**On the biaxial strain in its plane needed for a given film height in TaS2 (single layer)**

At which biaxial strain in its plane does the film height of TaS2 (single layer) reach 3.170 Å, within 0.004 Å? Calculations with PBE in VASP answer this. Runs could be performed at -2, -1, 0, +1 and +2 % and at no other settings.

Starting at 0 %, the value obtained is 3.127 Å. This is too low, and one run does not show which way to go, so a second run is made at +2 %. It gives 3.087 Å. By a linear estimate from the last two runs, the target lies at about −2.2 %. At −2 %, the nearest setting available, the value is 3.169 Å. Since this is within the tolerance of the target value, the search was complete after three runs.